Among 9 crystals of space group Fm-3m that contain fluorine, I looked for one with a bulk modulus of 78 GPa, give or take 2 GPa. Each candidate was calculated separately with PBEsol in VASP. These are the formation energy values from earlier calculations, one per candidate:

```
candidate,formation energy (eV/atom)
Cs2InAgF6,-2.38
K2MgZnF6,-2.94
RbKMg2F6,-3.30
NaPF6,-2.78
Cs2GeF6,-2.82
Cs2CdPbF6,-2.49
CaSiF6,-3.53
K2NiF6,-2.23
K2GaAgF6,-2.42
```

Looking at earlier results for crystals of space group Fm-3m that contain fluorine, those with a higher formation energy tend to have a lower bulk modulus. I used that to pick candidates.

First up: Cs2InAgF6, with a bulk modulus of 48 GPa.

Too low means going to a lower formation energy. For K2MgZnF6 (formation energy −2.94 eV/atom) the result is 77 GPa.

It's within the tolerance, so this is the one. Total: two runs.